The aim is an ionisation energy of 4.683 eV (tolerance 0.005 eV) for Si (diamond), to be reached by adjusting the thickness of a hydrogen-capped film with (111) faces. All runs are carried out with ABINIT at the revPBE level. All crystal structures had first been relaxed with PBEsol before the values were calculated. Only the settings 9.4, 12.6, 15.7 and 18.8 Å can be used for runs.

At 15.7 Å, a value of 4.706 eV is obtained.

The value is above the target, and the direction of change is not yet known, so 18.8 Å is tried next. It gives 4.686 eV.

The target of 4.683 eV is thus reached within the tolerance, and the search ends here.